For Fe2Ni (I4/mmm), the task is to tune the pressure until the lattice parameter c is 11.0708 Å, within 0.0030 Å. Each setting is calculated with PBE in VASP. Only the settings 0, 1.5, 3 and 4.5 GPa are available for runs.

The search begins at 0 GPa, with a result of 11.0907 Å. Our current value was too high. Physics helps here: pressure usually shortens the lattice parameters. That fixes the side of the next setting, 3 GPa, and the run there gave 11.0482 Å. The last two runs define a straight line that crosses the target at about 1.4 GPa. At 1.5 GPa, the closest setting we can use, the result is 11.0693 Å. This lies close enough to the target value of 11.0708 Å, so no further runs are needed.